The task is to pick from 11 crystals that contain phosphorus one whose minimum optical phonon frequency is 43.7 cm⁻¹, to within 6.0 cm⁻¹. I run PBEsol calculations in VASP 6.6.1 for one candidate after another. Earlier calculations give the volume per atom of each candidate, as listed below.

```
candidate  structure  volume per atom (Å³)
In4BiP3        I-42m                  28.1
B3P2N           P3m1                   9.7
Ag5PS4Cl2       Amm2                  20.5
In5As4P          I-4                  27.7
Mg3Ag2P2S     P4/mmm                  17.6
Li2CuPS4         I-4                  18.3
Al3AsP2        I-4m2                  21.2
Nb2AsP          Imm2                  16.3
In2PBr        Pmn2_1                  26.6
AgBiPI           R3m                  25.7
Al3PN2          Imm2                  13.1
```

Among crystals that contain phosphorus, a larger volume per atom has mostly gone with a lower minimum optical phonon frequency in earlier results, and this guides my choice.

1. The first candidate is Al3AsP2. Its minimum optical phonon frequency is 101.8 cm⁻¹.
2. The result is above the target. Next I try In5As4P, whose volume per atom is larger (27.7 Å³), and obtain 58.3 cm⁻¹.
3. Too high. I move to a larger volume per atom and choose In4BiP3 (28.1 Å³), which gives 43.4 cm⁻¹.

This is the crystal I was looking for, found after three runs.